## Search over biaxial strain in the (010) plane for a wanted minimum direct gap of ZrHf3O8 (C222)

The question was at which biaxial strain in the (010) plane the minimum direct gap of ZrHf3O8 (C222) reaches 4.41 eV, within 0.02 eV. It was answered by calculations with PBEsol in VASP 6.6.1. The answer has to be looked for among -1, 0, +1 and +2 %, since runs are possible at these settings only.

The first run, at 0 %, gave 4.26 eV. Too low a value was obtained, and one run does not show which way to go. A second run at +2 % gave 3.97 eV.

A straight line through the last two results gives about -1.0 % for the target. The nearest available setting is -1 %, which gave 4.42 eV. With this result the target of 4.41 eV is reached within the tolerance, and the search was ended after three runs.